## Searching crystals that contain lithium for a target elastic constant C44

This search goes through 13 crystals that contain lithium one at a time, calculating the elastic constant C44 with MACE-MPA-0 in MACE 0.3.16, until one reaches 40.2 GPa within 2.0 GPa. The mean nearest-neighbour distance of each candidate is already known from earlier calculations:

```
candidate      structure  mean nearest-neighbour distance (Å)
NaLiIr2O6             R3                               1.9890
LiAg2        cubic Laves                               2.9423
LiYHf2O6          P4/mmm                               2.1926
LiZn7              P-6m2                               2.7286
LiTaO2          P6_3/mmc                               2.1373
LiTbSi      half-Heusler                               2.7111
Li2ScTaIr4          R-3m                               2.6200
LiInPb2O6          P-31m                               2.1437
Li2AgSb          Heusler                               2.8376
Li9Sn4          P6_3/mmc                               2.8001
Li4CdRh2Pb           R3m                               2.7202
Li2GeC          P6_3/mmc                               2.3117
LiTbSn      half-Heusler                               2.8643
```

Earlier results for crystals that contain lithium suggest that the elastic constant C44 is mostly lower where the mean nearest-neighbour distance is larger, and the search uses this as a guide. First up is LiInPb2O6: its elastic constant C44 comes out at 43.0 GPa. Too high. A larger mean nearest-neighbour distance should help, so LiYHf2O6 (2.1926 Å) comes next, giving 41.5 GPa. That identifies the crystal sought, and no further candidates are needed.